The volume per atom of Sc4N3F3 (C2) depends on the strain along [100] under uniaxial stress. Which strain along [100] under uniaxial stress gives 12.844 Å³, within 0.004 Å³? PET-MAD-S 1.6 calculations in UPET 0.3.1 are used to find out. Runs are available only at -2, -1, 0, +1 and +2 %.

First run: 0 %, giving 12.836 Å³. So far the value is too low. The search moves to +2 % because stretching a crystal usually gives it more volume. Result: 12.875 Å³. The results at 0 % and +2 % bracket the target. The next run is at +1 %, which lies between. Result: 12.855 Å³. Settings 0 % and +1 % bracket the target of 12.844 Å³. Both miss the tolerance. 0 % comes closest, with 12.836 Å³. The target would be reached at about +0.4 % on a straight line between them.